### Screening crystals of four elements for a target band gap

Task: among 12 crystals of four elements, find one with a band gap of 0.574 eV ± 0.100 eV. Each candidate is calculated separately with r2SCAN in GPAW 26.7.0. All crystal structures had been relaxed with PBE before these calculations. For all candidates, the mean atomic mass is known in advance:

| candidate | structure | mean atomic mass (u) |
|---|---|---|
| In3SbAsP | P3m1 | 95.4 |
| Al2Ga2Sb3As | Cm | 79.2 |
| Ba3Ti2SnO9 | Amm2 | 51.4 |
| CeFeIrP2 | I-4m2 | 90.0 |
| BaZnBiF | P4/nmm | 107.7 |
| Si2Ge3SnN8 | Pm | 36.1 |
| Li2TiCu2S4 | I-42m | 35.2 |
| Al5InWO12 | P1 | 32.9 |
| BaCa2AsP | P4mm | 64.7 |
| ZrNiMoSi2 | I-4m2 | 60.4 |
| Na2PbPN | P4/mmm | 59.6 |
| CdPbTeSe | R3m | 131.5 |

The mean atomic mass serves as a guide here, since earlier results for crystals of four elements show that a higher mean atomic mass mostly comes with a smaller band gap. The calculation for CdPbTeSe, the first candidate, yields 0.385 eV. The value falls short of the target, so the next candidate has a lower mean atomic mass. BaZnBiF, at 107.7 u, gives 0.000 eV. The result for BaZnBiF moved away from the target, against the rule of thumb, so the mean atomic mass is not all that matters. Since that is too low, In3SbAsP, with a lower mean atomic mass of 95.4 u, is next. Result: 0.000 eV. Below the target. Next is Al2Ga2Sb3As, whose mean atomic mass is lower at 79.2 u, with a result of 0.630 eV. That is the crystal sought. Search complete after four runs.